This search looks among 11 crystals of three elements for a Young's modulus of 203.66 GPa within 6.00 GPa. Candidates are taken one by one, and each is calculated with SevenNet-l3i5 in SevenNet 0.13.0.

From earlier calculations we already know the mean nearest-neighbour distance of every candidate, as the following table shows.

```
candidate          mean nearest-neighbour distance (Å)
TaFe2W (Heusler)                                2.6294
Cd3SnS4 (Cmmm)                                  2.7635
HfV3N4 (P4/mmm)                                 2.0558
Al2SbAs (P3m1)                                  2.5541
ZrTi3Si4 (Pmc2_1)                               2.5217
Pd3Bi2Se2 (R-3m)                                2.6497
GaCu6Ge (Pmm2)                                  2.5945
TaSiC2 (P-4m2)                                  1.9687
HfNbN2 (P-6m2)                                  2.2451
Mg2AgAu (P4/mmm)                                2.8778
Zn2TeSe (P3m1)                                  2.5429
```

Among crystals of three elements, a larger mean nearest-neighbour distance has mostly gone with a lower Young's modulus in earlier results. This guides which candidate to try next.

We start with Cd3SnS4, which gives 59.54 GPa.

Because the last result is too low, the next choice is ZrTi3Si4, a crystal with a smaller mean nearest-neighbour distance (2.5217 Å). It gives 203.75 GPa.

The result is within the tolerance, so this is the crystal we were looking for.